Target: an elastic constant C13 of 25.5 GPa, within 1.0 GPa, for one of 14 crystals of space group R-3m that contain bismuth. Calculations are done one at a time with PET-OMAD-S in UPET. The table below gives the mean nearest-neighbour distance of the candidates as found in earlier calculations.

```
candidate,mean nearest-neighbour distance (Å)
AgBiS2,2.7455
Bi4Te3,3.0954
TlBiS2,2.9026
Bi,3.0783
NaBiS2,2.8422
Bi4Se3,2.9537
Ca4Li2PbBi,3.2604
CsBiTe2,3.3017
Bi4S3,2.8661
Bi3Sb2Te5,3.1480
CsBiSe2,3.1035
Ag2Bi,2.8910
TlBiTe2,3.1837
LiBiTe2,3.0185
```

Choice of candidate uses a trend from earlier results: among crystals of space group R-3m that contain bismuth, those with a larger mean nearest-neighbour distance mostly have a lower elastic constant C13. Starting with CsBiSe2, the elastic constant C13 comes out at 24.0 GPa. The result is below target. Next comes Bi, whose mean nearest-neighbour distance is smaller at 3.0783 Å, and it gives 25.8 GPa. That matches. Search done after two runs.